Here we search for the biaxial strain in the (0001) plane that gives Ti (hcp) a maximum zone-centre phonon frequency without LO shift of 184.23 cm⁻¹, with a tolerance of 0.70 cm⁻¹, by running PBE calculations in VASP. Runs are available at 0, +0.5, +1 and +1.5 % and at no other settings.

A first calculation at 0 % yields 180.60 cm⁻¹. The value from the first run, made at the end of the range, is too low. The remaining settings all lie on one side, so +1 % comes next. It yields 188.60 cm⁻¹. From a linear estimate through the last two runs we get about +0.45 %, so we run at the nearest available setting, +0.5 %. It gives 183.79 cm⁻¹. That is within the tolerance, and no further runs are needed.

Below is the full list of runs from the steps above, kept in the order in which they were made.

```
strain (%)  max. phonon at Γ, no LO shift (cm⁻¹)
0                                         180.60
1                                         188.60
0.5                                       183.79
```